Which biaxial strain in the (001) plane gives TiH2 (fluorite) the volume per atom we want?

At which biaxial strain in the (001) plane does the volume per atom of TiH2 (fluorite) reach 6.93 Å³, to within 0.01 Å³? Calculations with MACE-MPA-0 in MACE can answer that. The calculations can only be run at a fixed set of settings: -4.5, -3, -1.5 and 0 %.

The search opens at 0 %, with a result of 7.09 Å³.

The result so far is too high, and physics points the way: stretching a crystal usually gives it more volume. Moving accordingly to -3 % gives 6.93 Å³. That meets the target within the tolerance, so no further runs are needed.